We want to find the pressure at which NbAlO4 (P2_1/c) has a lattice parameter a of 4.848 Å, allowing 0.003 Å either way. Each run is a calculation with MACE-MPA-0 in MACE 0.3.16. Runs are available at 0, 3, 6 and 9 GPa and at no other settings.

We start at 0 GPa and get 4.887 Å. The value so far is too high. We know that pressure usually shortens the lattice parameters, so the next setting to try is 3 GPa. It gives 4.867 Å. The straight line through our last two points crosses the target near 5.9 GPa. Running at 6 GPa, the closest setting, gives 4.848 Å. This lies within the tolerance, so we are done.